### Which of the crystals of space group R3m meets the volume per atom requirement

The goal is a volume per atom of 33.08 Å³, within 0.80 Å³, and the candidates are 13 crystals of space group R3m. Calculations with PBEsol in VASP are done for one candidate at a time. The known mean atomic mass of all candidates is listed below.

| candidate | mean atomic mass (u) |
|---|---|
| Cu3AsSe3S | 66.8 |
| SiGePb2 | 128.8 |
| Al2In3As4N | 71.2 |
| CoAuSi2As2 | 77.0 |
| RbLiTaNbO6 | 46.2 |
| MgSiGe | 41.7 |
| CeB3C3 | 29.8 |
| Li4NiHg2Sn | 75.8 |
| AlIn4As5 | 86.1 |
| Hg6Pb2Te6SeS | 155.9 |
| AlCdBiTe | 119.0 |
| In5Sb3PN | 98.4 |
| BiSe3 | 111.5 |

For crystals of space group R3m, earlier results indicate that the volume per atom is mostly larger where the mean atomic mass is higher. The choice of candidates follows this trend.

The search begins with AlIn4As5. Its volume per atom is 27.13 Å³.

That is too low. A candidate with a higher mean atomic mass is needed, so BiSe3 (111.5 u) comes next and gives 24.71 Å³.

With BiSe3, the value moved away from the target despite the rule of thumb, so the mean atomic mass is not the whole story. The search carries on from here. Since the value is too low, the next choice is Hg6Pb2Te6SeS, with a higher mean atomic mass of 155.9 u. The result is 33.44 Å³.

That value is close enough to 33.08 Å³, so this crystal is the one sought, found after three runs.